We look for the biaxial strain in its plane that brings the maximum zone-centre phonon frequency without LO shift of SnSe2 (single layer) to 257 cm⁻¹, allowing a tolerance of 1 cm⁻¹. The calculations use LDA in GPAW. Calculations are available only at -1.2, 0, +1.2 and +2.4 %, so the answer has to be one of these settings.

At 0 %, the starting point, the result is 263 cm⁻¹.
The value is above the target. With only one point we cannot tell the direction, so we try +1.2 % as well, which gives 257 cm⁻¹.
This is within the tolerance, so the search ends here.